For MgTe (wurtzite), find the thickness of a film with (11-20) faces that gives a minimum direct gap of 2.710 eV, to within 0.030 eV. You compute each setting with LDA in SIESTA 5.4.2. A separate PBEsol relaxation fixed the crystal structures before this step. You can run the calculation only at 4.6, 6.8, 9.1 and 11.4 Å.

You start at 6.8 Å and obtain 2.804 eV. That is too high, and one run does not show which way to go, so the second run uses 4.6 Å. It gives 3.209 eV. The last step went the wrong way, so the next run goes to the other side, to 9.1 Å. It gives 2.768 eV. The result approaches the target without reaching it, so 11.4 Å comes next and gives 2.701 eV. The value is within the tolerance, and the search ends after four runs.

For reference, the table below repeats each run from this section in the order in which it was performed.

| thickness (Å) | minimum direct gap (eV) |
|---|---|
| 6.8 | 2.804 |
| 4.6 | 3.209 |
| 9.1 | 2.768 |
| 11.4 | 2.701 |